The task was to determine at which biaxial strain in the (001) plane InCuGeSe4 (I-4) has a band gap of 1.59 eV to within 0.01 eV. I answered it with GLLB-SC runs in GPAW. I took the structures from an earlier relaxation at the r2SCAN level. Calculations can be carried out at -2, -1, 0, +1 and +2 % and at no other setting.

The first run, at −1 %, gave 1.66 eV. The value is above the target. To find the direction, I tried +1 %, which gave 1.77 eV.

From a straight line through the last two runs I expected the target near −2.3 %. The run at −2 %, the nearest setting, gave 1.59 eV. The result lies within the tolerance of the target, so no further runs are needed.